## Searching among crystals that contain oxygen for a target elastic constant C44

Which of these 13 crystals that contain oxygen has an elastic constant C44 of 71 GPa, within 4 GPa? To answer that, the candidates were calculated one at a time with SevenNet-0+D3(BJ) in SevenNet 0.13.0. Here is the volume per atom of each candidate, taken from earlier calculations:

```
candidate    structure  volume per atom (Å³)
LaYAl2O6         P-3m1                12.676
ScGa2BiO6           R3                11.462
Mg2SiSnO6           R3                10.121
Sc4Zr2TiO12        R-3                11.628
ZrHfTiGeO8         I-4                10.620
Mg2HfSiO6           R3                10.055
Ba2AgSbO6         I4/m                14.874
Lu4P2O3          P-6m2                16.754
SrCaHf2O6       P4/mmm                13.801
Mg2ZrSiO6           R3                10.062
Mg2TiSiO6           R3                 9.542
SrZrI2O2          P4mm                22.629
Sc2GaInO6        P-6m2                12.175
```

For crystals that contain oxygen, earlier results suggest a trend: the volume per atom and the elastic constant C44 tend to move in opposite directions, so those with a larger volume per atom mostly have a lower elastic constant C44. This guides which one to pick. The search begins with Mg2ZrSiO6. Its elastic constant C44 is 78 GPa. Too high, so the next choice is a crystal whose volume per atom is larger. That is ZrHfTiGeO8, at 10.620 Å³, and it comes out at 50 GPa. That is too low, so the next candidate should have a smaller volume per atom: Mg2SiSnO6, with a volume per atom of 10.121 Å³. It gives 69 GPa. This crystal is the answer, since its result is within the tolerance of the target.